The search covers 9 crystals of space group P3m1. The goal is a band gap of 2.195 eV, within 0.050 eV. One by one, candidates get a PBEsol0 calculation in PySCF. Before these calculations, the structures had been relaxed with PBEsol.

One property is known from the start: the mean atomic mass. The table lists it for every candidate.

```
candidate  mean atomic mass (u)
Si3Ge2Sn                  58.04
Cd2AsCl                   83.80
Zn2TeS                    72.60
ScAlIn2N4                 44.70
ZnCdSe2                   83.93
Zn2CdHgS4                 71.50
ScGaIn2N4                 50.04
YScIn2N4                  52.44
ScAlN2                    24.99
```

Earlier results for crystals of space group P3m1 show a pattern. Those with a higher mean atomic mass mostly have a smaller band gap. This guides the choice of the next candidate. For Cd2AsCl, the first candidate, the band gap is 0.000 eV. Too low. ScGaIn2N4 has a lower mean atomic mass, namely 50.04 u, so it comes next. It gives 2.202 eV. That matches the target of 2.195 eV. The search ends here, after two runs.